The goal is to find, among 13 crystals of space group P2_1, a crystal with a transverse speed of sound of 4.031 km/s. A deviation of 0.090 km/s is accepted. The transverse speed of sound of each candidate is computed separately with SevenNet-0 in SevenNet 0.13.0.

The candidates and their mean nearest-neighbour distances, known from earlier calculations, are shown in the table below.

```
candidate  mean nearest-neighbour distance (Å)
NiRuGe2                                  2.408
TiSiO4                                   1.706
SiCO4                                    1.427
Ru2SiGe                                  2.386
YNbO4                                    2.036
CoRuSi2                                  2.362
SiGeN2O                                  1.706
Fe2SiGe                                  2.332
SiGeO4                                   1.671
YTaO4                                    2.050
TiNbO4                                   1.964
Mg2SiSnN4                                1.919
La2YAlO6                                 2.033
```

The choice of candidates follows a trend seen in earlier results for crystals of space group P2_1. In these, a larger mean nearest-neighbour distance usually comes with a lower transverse speed of sound. The first candidate is SiGeO4. Its transverse speed of sound comes out as 3.115 km/s. The result falls short of the target. So we choose SiCO4, whose mean nearest-neighbour distance is smaller at 1.427 Å. Its result is 4.061 km/s. This is the crystal that was looked for. No further candidates need to be checked.